**The formation energy of crystals of three elements compared with a target value**

We look for a crystal with a formation energy of −0.9827 eV/atom, allowing 0.0800 eV/atom, among 9 crystals of three elements. One candidate at a time is calculated with PBEsol in Quantum ESPRESSO 7.5. Before the search begins, the mean atomic mass is already available for every candidate, as shown below.

| candidate | structure | mean atomic mass (u) |
|---|---|---|
| WMoN2 | R-3m | 77.0 |
| HfRuN2 | P-6m2 | 76.9 |
| FeRu2Sn | Heusler | 94.2 |
| Zr2NbN3 | P-3m1 | 52.9 |
| YSc4N5 | I4/m | 33.9 |
| Cd4CuRh | I422 | 102.7 |
| Zr5C2O3 | R-3m | 52.8 |
| RbScSe2 | R-3m | 72.1 |
| Na3YCl6 | R-3 | 37.1 |

To choose among the candidates, we use what earlier results for crystals of three elements show: a higher mean atomic mass mostly comes with a higher formation energy.

The first calculation, for Zr5C2O3, gives a formation energy of −1.9338 eV/atom. The result falls short, and the next choice is WMoN2, whose mean atomic mass of 77.0 u is higher. It yields −0.1034 eV/atom. A linear estimate from the last two results places the target near a mean atomic mass of 65.4 u. The closest remaining candidate is RbScSe2, at 72.1 u. It gives −1.6084 eV/atom. The last two points, on a straight line, reach the target at a mean atomic mass near 74.1 u. The nearest candidate still untried is HfRuN2 (76.9 u), which gives −0.3446 eV/atom. The search stops here without a result. Applied to the results so far, the rule used in this search narrows the mean atomic mass of the wanted crystal to the interval from 72.1 u to 76.9 u. No untried candidate lies in that interval. The closest computed value is −1.6084 eV/atom, which is that of RbScSe2.